The question addressed here is at which biaxial strain in the (0001) plane the density of TaSiC2 (P3m1) reaches 8.03 g/cm³, within 0.01 g/cm³, and it is answered by PBEsol calculations in GPAW. Calculations are available only at -1.5, -1, -0.5 and 0 %, so the answer can be given only in terms of these settings.

The search begins at -1 %, where the calculation yields 8.09 g/cm³. It is established that stretching a crystal usually lowers its density. As the value found up to this point is too high, the search continued at -0.5 %, where the calculation gave 8.03 g/cm³. With this value inside the tolerance, the search is complete, having taken two runs in total.